The task is to find which of 9 crystals that contain oxygen reaches a longitudinal speed of sound of 6.957 km/s ±0.200 km/s. Candidates are run one by one with PBEsol in VASP. The table gives the mean atomic mass, known beforehand for all candidates.

| candidate | structure | mean atomic mass (u) |
|---|---|---|
| TaNbO5 | Cm | 50.6 |
| Ca2NbAlO6 | Fm-3m | 29.6 |
| YTaSiGeO8 | I-4m2 | 41.5 |
| YInSi2O7 | C2 | 33.8 |
| NaTaO3 | cubic perovskite | 50.4 |
| CsNO3 | R3m | 39.0 |
| CdPbO3 | R-3 | 73.5 |
| ScAlO3 | R3m | 24.0 |
| Sc2AlBiO6 | R3 | 42.2 |

The choice uses a trend from earlier results for crystals that contain oxygen: where the mean atomic mass is higher, the longitudinal speed of sound is mostly lower.

1. First up: CsNO3, giving 2.438 km/s.
2. Fell short. Next, ScAlO3, whose mean atomic mass is lower at 24.0 u, gives 9.338 km/s.
3. A straight line through the last two results puts the target at a mean atomic mass of about 29.2 u. Closest among those left is Ca2NbAlO6 (29.6 u), which gives 8.680 km/s.
4. Above the target. A higher mean atomic mass is tried with YInSi2O7 (33.8 u), which gives 7.072 km/s.

It matches 6.957 km/s, which ends the search after four runs.